## Finding the pressure that gives GaIn2SeS3 (P3m1) a chosen volume per atom

Using PBE+D3 in CP2K 2026.2, we look for the pressure at which GaIn2SeS3 (P3m1) reaches a volume per atom of 22.7 Å³, allowing a deviation of 0.1 Å³. The calculations can only be run at the following settings: 0, 1.5, 3, 4.5 and 6 GPa.

Our first run is at 0 GPa. It gives 25.1 Å³. Our current result is too high. We know from physics that pressure lowers the volume per atom. This points to 1.5 GPa as the next setting, and the calculation gives 24.2 Å³. Drawing a straight line through the last two results, we expect the target near 4.0 GPa. We run the closest available setting, 4.5 GPa, and obtain 22.9 Å³. The last step went the right way but not far enough, so the next run is at 6 GPa, further on. It gives 22.4 Å³. Since 4.5 GPa and 6 GPa are adjacent settings and the target of 22.7 Å³ lies between their results, the search cannot be refined any further. Neither result is within the tolerance. We report 4.5 GPa as the closer one, with 22.9 Å³. Drawing a straight line between the two results, the target would be reached at about 5.1 GPa.